Which of 8 films with (010) faces reaches an electron affinity of 3.90 eV, within 0.10 eV? To answer this, the electron affinity is computed with vdW-DF2 in SIESTA for one candidate at a time. The structures used here were relaxed beforehand with PBE, a separate method from the one used for the properties. As a starting point, the workflow draws on earlier calculations of the band gap, listed here for every candidate.

| candidate | crystal structure | film | band gap (eV) |
|---|---|---|---|
| Al5GaSb6(010) | Cm | 13.2 Å | 0.924 |
| GeSnO4(010) | Cmmm | 13.3 Å | 0.628 |
| MgSiN2(010) | Pna2_1 | 16.2 Å | 3.069 |
| ZnAs(010) | Pbca | 3.7 Å | 1.149 |
| GeSnS2(010) | Cm | 7.9 Å | 1.043 |
| TiVO4(010) | Cmmm | 6.6 Å | 0.174 |
| ScInN2(010) | C2/m | 6.5 Å | 0.359 |
| TiGeO4(010) | Cmmm | 16.3 Å | 0.936 |

For films with (010) faces, a larger band gap has mostly been found together with a smaller electron affinity in earlier results. The search uses this to decide which candidate to calculate next. For TiGeO4(010), the first crystal calculated, the electron affinity is 6.95 eV. This is too high, so the next candidate should have a larger band gap. The choice is MgSiN2(010), whose band gap is 3.069 eV, and it gives 2.57 eV. The result falls short of the target, so the search moves to ZnAs(010), whose band gap of 1.149 eV is smaller. It gives 3.73 eV. This is too low, so the next candidate should have a smaller band gap. The choice is GeSnS2(010), whose band gap is 1.043 eV, and it gives 3.86 eV. Since the result lies within the tolerance around the target of 3.90 eV, this crystal is the one sought, and the search is complete.